Calculations with SevenNet-0 in SevenNet serve to locate the biaxial strain in the (001) plane at which SnSiO4 (Cmmm) reaches a mean nearest-neighbour distance of 1.8678 Å, within 0.0020 Å. Only the settings -2, -1, 0, +1 and +2 % were available for the runs.

The search begins at 0 %, with a result of 1.8582 Å. It is known that stretching a crystal usually moves its atoms apart. With the current value too low, this points to +1 %, and the result there is 1.8673 Å. This is within the tolerance, and the search ends after two runs.